**Candidates among films with (11-20) faces for a required surface energy**

A surface energy of 1.541 J/m², within 0.040 J/m², was sought among 13 films with (11-20) faces by calculating one candidate at a time with PET-OMat-S+D3(BJ) in UPET. The candidates are listed below together with their mean nearest-neighbour distance, as determined in earlier calculations.

| candidate | crystal structure | film | mean nearest-neighbour distance (Å) |
|---|---|---|---|
| Cd2HgTe2Se(11-20) | P3m1 | 9.0 Å | 2.707 |
| CdHgS2(11-20) | P3m1 | 6.2 Å | 2.481 |
| Rb2PdC2(11-20) | P-3m1 | 10.7 Å | 2.097 |
| Al2Ga3P5(11-20) | R3m | 3.9 Å | 2.306 |
| LiNbO3(11-20) | R3c | 10.3 Å | 1.893 |
| Ga2In3As5(11-20) | R3m | 6.3 Å | 2.537 |
| MgZn3O4(11-20) | P3m1 | 4.9 Å | 1.917 |
| Zn5Te3S2(11-20) | R3m | 6.1 Å | 2.420 |
| Zn3CdSe2S2(11-20) | P3m1 | 6.0 Å | 2.372 |
| CaBe2As2(11-20) | P-3m1 | 11.4 Å | 2.376 |
| Al2GaAsP2(11-20) | P3m1 | 3.9 Å | 2.329 |
| AlGa4As3P2(11-20) | R3m | 5.9 Å | 2.391 |
| AlGaCu2O4(11-20) | P-3m1 | 4.4 Å | 1.826 |

Among films with (11-20) faces, a larger mean nearest-neighbour distance has been found in earlier results to go mostly with a lower surface energy, and the choice of candidates was guided accordingly.

First, Ga2In3As5(11-20) was calculated, yielding a surface energy of 0.692 J/m². A crystal with a smaller mean nearest-neighbour distance was needed after this low value, and MgZn3O4(11-20), at 1.917 Å, was calculated, giving 1.354 J/m². Too low a result led to the choice of a crystal with a smaller mean nearest-neighbour distance, namely AlGaCu2O4(11-20) (1.826 Å), which yielded 1.544 J/m². Since the result corresponds to the target of 1.541 J/m², this crystal was taken as the one sought.